**Candidates among crystals that contain potassium for a chosen shear modulus**

Which of 12 crystals that contain potassium has a shear modulus of 36.48 GPa, to within 2.00 GPa? Each candidate is calculated in turn with MACE-MPA-0 in MACE 0.3.16.

Each candidate's volume per atom is already known from earlier work and is given in the table below.

```
candidate     structure  volume per atom (Å³)
K2Ca2BiAs          P4mm                 36.46
K2BiSbO6             R3                 16.86
KLaSn2O6         P4/mmm                 13.82
KScNb2O6           Amm2                 13.49
K3NbAg6P2S12       I222                 24.10
KYSO               P2/m                 22.47
KNbSO2             P4mm                 19.54
K2Y2S3O              Pm                 24.32
K2La2BiSb          Imm2                 36.34
K2TaVO6            Amm2                 12.91
KDyTe2             R-3m                 36.19
KHgTe              C2/m                 36.89
```

For crystals that contain potassium, previous results suggest that the shear modulus is mostly lower when the volume per atom is larger, and the candidates are chosen with this in mind. The first candidate is K2Y2S3O, with a shear modulus of 25.92 GPa. Too low, so KYSO is chosen next for its smaller volume per atom of 22.47 Å³. Its result is 35.39 GPa. The search is complete after two runs, as this is the crystal sought.